### Selecting among crystals of space group Amm2 by density of states near the Fermi level

We search 11 crystals of space group Amm2 for a density of states near the Fermi level of 0.34 states/eV per atom, allowing 0.04 states/eV per atom. One candidate at a time is calculated with PBE in Quantum ESPRESSO.

From earlier calculations, the candidates have the following mean nearest-neighbour distances:

| candidate | mean nearest-neighbour distance (Å) |
|---|---|
| Ta2WMo3 | 2.732 |
| W2MoSiC2 | 2.256 |
| Zr3Ru2WSi3 | 2.590 |
| Ti3VCN3 | 2.097 |
| Mn3Co3Ge2 | 2.499 |
| Zr2HfAl3Ni3 | 2.579 |
| BaCu2PbO4 | 2.080 |
| Ta2Co3Mo3 | 2.580 |
| Hf3VCN3 | 2.212 |
| Zr3VCN3 | 2.218 |
| Al4AsN3 | 1.988 |

The choice of candidate rests on a trend from earlier results for crystals of space group Amm2. Those with a larger mean nearest-neighbour distance mostly show a higher density of states near the Fermi level. We start with W2MoSiC2 and obtain 0.43 states/eV per atom. The result is too high. With a smaller mean nearest-neighbour distance of 2.212 Å, Hf3VCN3 is next and gives 0.37 states/eV per atom. That meets the tolerance. The search ends here after two runs.